We search 10 crystals that contain aluminium for one with a maximum zone-centre phonon frequency without LO shift of 773 cm⁻¹ to within 20 cm⁻¹. Candidates are calculated one after another using SevenNet-l3i5 in SevenNet.

The table below lists the known mean atomic mass of every candidate.

| candidate | mean atomic mass (u) |
|---|---|
| Al3NiRu (I4mm) | 48.1 |
| Al2GaInS6 (R3) | 43.1 |
| Al4CoCu2Rh (P4/mmm) | 49.6 |
| Al2GaIn2P5 (R3m) | 50.8 |
| Al2Ga2InP5 (Imm2) | 46.3 |
| ZnAlW2 (P4/mmm) | 115.0 |
| AlCuPtRu2 (I4mm) | 97.5 |
| La2AlGaO6 (I4/m) | 47.1 |
| Sc3AlO6 (Pm) | 25.8 |
| NbAlO4 (P2_1) | 30.6 |

Among crystals that contain aluminium, a higher mean atomic mass has mostly gone together with a lower maximum zone-centre phonon frequency without LO shift in earlier results, and the choice of candidates is guided by this.

The first candidate is AlCuPtRu2, with a maximum zone-centre phonon frequency without LO shift of 363 cm⁻¹. Since the result is too low, the next candidate should have a lower mean atomic mass. We choose NbAlO4, with 30.6 u, and obtain 784 cm⁻¹. This value agrees with the target of 773 cm⁻¹ within the tolerance, so this crystal is the one looked for.